### The biaxial strain in the (10-10) plane at which InSe (R3m) reaches a chosen in-plane stress

This section determines the biaxial strain in the (10-10) plane for which InSe (R3m) attains an in-plane stress of 1.106 GPa, to within 0.100 GPa, using r2SCAN+D3(BJ) calculations in VASP 6.6.1. It should be kept in mind that the runs are restricted to the settings -2.4, -1.2, +1.2 and +2.4 %.

Starting at −2.4 %, the calculation returns −1.459 GPa. More stretching needs more tensile stress, as is known from physics. With the current value too low, this fixes the side on which the next setting lies, and −1.2 % was therefore run. Its result was −0.682 GPa. The last two runs define a straight line that crosses the target at about +1.6 %. Of the available settings, +1.2 % is closest, and it yields 0.601 GPa. Drawing a straight line through the last two runs places the target near +2.1 %. The closest setting that can be used is +2.4 %, and there the result is 1.095 GPa. This is close enough to the target to end the search, which took four runs in total.